Among 10 crystals that contain manganese, we search for one whose mean nearest-neighbour distance is 2.4150 Å within 0.0300 Å. The candidates are calculated one by one with PBE, using the unnamed plane-wave code.

The mean atomic mass is known beforehand for all candidates and is given in the following table.

| candidate | mean atomic mass (u) |
|---|---|
| NaLiMgMn3O8 (R3m) | 24.79 |
| YMnO3 (R-3c) | 38.37 |
| CaMnF4 (I4/mcm) | 28.50 |
| MnFe2Ni7Pt2 (Pmm2) | 80.64 |
| BaMnPbBi (Imm2) | 152.11 |
| MnFeNi5Pt (Pmm2) | 74.92 |
| MgMnTe2 (P-4m2) | 83.61 |
| Sr2ZrMnO6 (P4/mmm) | 41.74 |
| TiMnBiAs (P3m1) | 96.68 |
| Ti2NbMn3P6 (P-31m) | 44.94 |

In crystals that contain manganese, as earlier results show, the mean nearest-neighbour distance is mostly larger when the mean atomic mass is higher. This served as our guide in the search.

We start with CaMnF4, which gives 2.1347 Å. Since the value is too low, the next choice is Ti2NbMn3P6, with a higher mean atomic mass of 44.94 u. Its result is 2.3973 Å. This crystal is the one the search was after. Finding it took two runs in total.